Crystals of space group I2_12_12_1 that contain sulfur: selection by formation energy

Among 9 crystals of space group I2_12_12_1 that contain sulfur, a crystal with a formation energy of -0.3003 eV/atom ± 0.0100 eV/atom is sought. Candidates are calculated one by one with PBE in GPAW 26.7.0.

The candidates and their volume per atom, taken from earlier calculations:

| candidate | volume per atom (Å³) |
|---|---|
| SiSeS | 25.3 |
| GaAuSeS | 23.8 |
| AlAgSeS | 23.4 |
| GaAgSeS | 24.0 |
| ZnCdSeS | 24.6 |
| InAgSeS | 26.9 |
| GaCuSeS | 21.1 |
| SiTeS | 29.4 |
| LiGaSeS | 22.4 |

Among crystals of space group I2_12_12_1 that contain sulfur, a larger volume per atom mostly goes with a higher formation energy, according to earlier results. The choice of the next candidate follows this trend.

First, InAgSeS is calculated, giving -0.4339 eV/atom.

Since the result falls short of the target, the search turns to SiTeS, whose volume per atom is larger, at 29.4 Å³. Its result is -0.3063 eV/atom.

With a deviation from -0.3003 eV/atom inside the tolerance, this crystal is the one sought.